This search goes through 12 films with (110) faces that contain germanium, calculating the ionisation energy of each in turn with PBEsol in Quantum ESPRESSO, until one reaches 4.876 eV within 0.100 eV.

Known values of the band gap, from earlier calculations, for each candidate:

\begin{tabular}{lrrr}
\hline
candidate & crystal structure & film & band gap (eV) \\
\hline
GePbSe2(110) & – & 9 Å, Ge at the surface & 0.578 \\
GeSn(110) & zinc blende & 8.6 Å, H-capped & 0.670 \\
GeSnSeS(110) & Pmc2\_1 & 14.6 Å & 0.736 \\
GeO2(110) & C222\_1 & 13.2 Å & 0.689 \\
Li2GeO3(110) & Cmc2\_1 & 9.5 Å & 3.513 \\
SiGeO4(110) & C222\_1 & 10.0 Å & 3.777 \\
Na2ZnGeO4(110) & C222\_1 & 10.9 Å & 2.676 \\
CaGeN2(110) & I-42d & 5.7 Å & 1.766 \\
Zn2GeO4(110) & I-42d & 5.0 Å & 2.465 \\
Ge(110) & diamond & 4.0 Å, H-capped & 1.764 \\
NaTlGeF6(110) & F-43m & 8.8 Å & 5.215 \\
GeS2(110) & I-42d & 9.8 Å & 1.957 \\
\hline
\end{tabular}

Earlier results for films with (110) faces that contain germanium show that those with a larger band gap mostly have a higher ionisation energy. This guides the choice.

A first calculation, for GeSn(110), returns 4.459 eV. Below target, so the search moves to a larger band gap: GeSnSeS(110) at 0.736 eV gives 4.825 eV. The search ends here, after two runs: this crystal meets the target, 4.876 eV.